Which of 9 crystals of space group Cm that contain nitrogen has a density of states near the Fermi level of 0.145 states/eV per atom, within 0.008 states/eV per atom? To find out, we calculate the density of states near the Fermi level with rev-vdW-DF2 in VASP, one candidate at a time. Earlier calculations already give the volume per atom of each candidate, as listed below.

```
candidate   volume per atom (Å³)
WMoN3F3                     15.6
AlB4AsN4                    12.0
CrMoN3F3                    14.6
AlBAsN                      13.9
AlB4SbN4                    13.7
AlBSbN                      15.8
AlBPN                       12.8
AlB4Sb2N3                   14.7
AlGa3Sb2N2                  18.7
```

Past results for crystals of space group Cm that contain nitrogen point the way, since a larger volume per atom in these crystals has mostly come with a higher density of states near the Fermi level.

The search begins with AlB4AsN4, giving 0.110 states/eV per atom. The result is below the target, so we turn to a crystal with a larger volume per atom, namely AlBPN (12.8 Å³), which gives 0.098 states/eV per atom. Contrary to the rule of thumb, AlBPN takes us further from the target. The volume per atom is clearly not the whole story, but the search continues. Since the value falls short, we look for a larger volume per atom and choose AlB4SbN4, with 13.7 Å³. Its result is 0.140 states/eV per atom. That settles it: this crystal is the one we were after.